Using tblite with GFN1-xTB, a series of runs is made to locate the biaxial strain in the (001) plane at which the minimum optical phonon frequency of SiGe (Imm2) matches 54.3 cm⁻¹ to within 0.4 cm⁻¹. The set of permitted settings is limited to -2, -1, 0, +1 and +2 %, and any run must use one of these.

Starting at −2 % yields 49.9 cm⁻¹. The first run was made at one end of the range of settings, and its value came out too low. Only settings on one side of it therefore remain, so 0 % was run next, giving 54.4 cm⁻¹. With this the target of 54.3 cm⁻¹ is met to within tolerance, and no further runs are needed.